Which of the crystals of two elements has the wanted minimum direct gap

Problem: which of 9 crystals of two elements has a minimum direct gap of 5.188 eV, within 0.200 eV? I calculate the minimum direct gap with r2SCAN in GPAW, one candidate at a time. I did not relax the structures again, as this had been done beforehand with rev-vdW-DF2.

The table lists the mean atomic mass, which I already have for all candidates.

| candidate | structure | mean atomic mass (u) |
|---|---|---|
| GeTe | wurtzite | 100.1 |
| SiC | P6_3/mmc | 20.0 |
| WS2 | R3m | 82.7 |
| BN | Fmm2 | 12.4 |
| BP | Fmm2 | 20.9 |
| GaN | P6_3/mmc | 41.9 |
| BN | zinc blende | 12.4 |
| InI | Cmcm | 120.9 |
| SeBr | Aea2 | 79.4 |

Among crystals of two elements, a higher mean atomic mass has mostly gone with a smaller minimum direct gap in earlier results, and this guides my choice. I begin with SiC and get a minimum direct gap of 1.189 eV. To bring the value up I need a lower mean atomic mass, so I calculate BN (Fmm2) (12.4 u) and find 5.143 eV. With this I have found the crystal for the target of 5.188 eV after two runs.